The volume per atom of Al2CdS4 (I-4) as a function of pressure

We want to find the pressure at which Al2CdS4 (I-4) has a volume per atom of 21.40 Å³, to within 0.10 Å³. The calculations use MACE-MPA-0 in MACE 0.3.16. Only the settings 0, 2, 4 and 6 GPa can actually be computed here.

We start at 6 GPa and get 20.79 Å³. We are too low at the moment. Recall that pressure lowers the volume per atom. Following that, we try 2 GPa next, which gives 22.24 Å³. From a linear estimate, the target should lie near 4.3 GPa. The closest setting available is 4 GPa, giving 21.46 Å³. This is within the tolerance, and no further runs are needed.

For reference, every run from this section is collected in the following table, from first to last.

| pressure (GPa) | volume per atom (Å³) |
|---|---|
| 6 | 20.79 |
| 2 | 22.24 |
| 4 | 21.46 |